# Setting pressure so that CdPbS2 (I4/mcm) has the wanted mean nearest-neighbour distance

We look for the pressure that brings the mean nearest-neighbour distance of CdPbS2 (I4/mcm) to 2.677 Å, within 0.002 Å, calculating each setting with r2SCAN in GPAW 26.7.0. Only the settings 0, 1.5, 3, 4.5 and 6 GPa are available, so the search is limited to these values.

First setting: 1.5 GPa. Result: 2.712 Å. The current value is too high. From physics, pressure usually brings the atoms closer together. That points us to 4.5 GPa, and the run gives 2.688 Å.

Following a straight line through the two latest results, the target should lie near 5.9 GPa. The run at 6 GPa, the nearest setting, gives 2.677 Å. This meets the target of 2.677 Å within the tolerance. The search is complete.